Finding the strain along [11-20] under uniaxial stress that gives AlN (wurtzite) its desired band gap

At which strain along [11-20] under uniaxial stress does the band gap of AlN (wurtzite) reach 5.11 eV, within 0.01 eV? Calculations with mBJ in VASP are used to answer this question. All structures entered the calculations already relaxed, the relaxation having been done with PBEsol. Within this study, a crystal can be computed at 0, +1, +2 and +3 % only.

An initial run is made at 0 %, and it gives 5.33 eV.

With the extreme setting of the first run giving too high a result, every remaining candidate lay on a single side of it. Of these, +1 % was tried next, and the calculation returned 5.26 eV.

A straight line through the last two runs reaches the target at about +3.1 %. The nearest available setting is +3 %, which gives 5.11 eV.

That is close enough to the target of 5.11 eV, so the search stops after three runs.

The table below lists every run described above, in the order in which the runs were carried out.

```json
[
  {"strain (%)": 0, "band gap (eV)": 5.33},
  {"strain (%)": 1, "band gap (eV)": 5.26},
  {"strain (%)": 3, "band gap (eV)": 5.11}
]
```